# Band gap of crystals of space group Cm: search for a target value

The band gap was to come to 3.5 eV, within 0.1 eV, for one of 11 crystals of space group Cm. The candidates were calculated singly with HSE06@PBE in GPAW. The structures used here came from an earlier relaxation with rev-vdW-DF2.

The mean atomic mass of each candidate was already known and is listed below.

\begin{tabular}{lr}
\hline
candidate & mean atomic mass (u) \\
\hline
AlB4N5 & 14 \\
GaB2PN2 & 25 \\
MgSn3O4 & 56 \\
CaSn3O4 & 58 \\
BaSn3O4 & 70 \\
AlB4PN4 & 16 \\
WTeS & 114 \\
SrSn3O4 & 63 \\
CdSn3O4 & 67 \\
WMo3O12 & 41 \\
GeSn3S4 & 70 \\
\hline
\end{tabular}

Previous results for crystals of space group Cm indicated that the band gap mostly fell as the mean atomic mass rose, those with a higher mean atomic mass having a smaller band gap. The search followed this.

The search began with GeSn3S4, which gave 1.0 eV. This was too low, so a crystal with a lower mean atomic mass came next: AlB4N5, whose mean atomic mass was 14 u. It gave 3.5 eV. This crystal met the target within the tolerance, so the search ended here.